### Screening crystals that contain chromium by Young's modulus

There are 12 crystals that contain chromium to choose from, and the one wanted has a Young's modulus of 183.2 GPa, to within 10.0 GPa. Its Young's modulus is found by calculations with PET-OMat-S in UPET, done for one candidate after another.

For each candidate, the volume per atom has been calculated before, and the values are given in the table below.

```
candidate             volume per atom (Å³)
HfTa2CrW2 (C2/m)                      17.3
CrCoSb4 (P2/m)                        21.4
RbYCr2O6 (P4/mmm)                     11.6
CrW3CN3 (P3m1)                         9.9
Mn2CrCo (Pmm2)                        10.8
Cr2W2PN3 (P3m1)                       10.3
CrCoB2 (Amm2)                          8.2
Ti4Ta2CrAlC4 (P-6m2)                  12.8
CrFe3Si4 (R3)                         11.3
TaNbCrN3 (P3m1)                       10.1
TaCrAlC (P6_3mc)                      13.0
TiCrN2 (Imma)                          9.2
```

Among crystals that contain chromium, the Young's modulus has mostly been found to decrease as the volume per atom becomes larger in earlier results, so this helped decide which candidate to try next.

1. CrFe3Si4 is calculated first, with a result of 309.6 GPa.
2. The value is too high. The next choice is therefore HfTa2CrW2, which has a larger volume per atom of 17.3 Å³, and its result is 187.2 GPa.

This result is close enough to the target of 183.2 GPa, so the search ends with this crystal after two runs.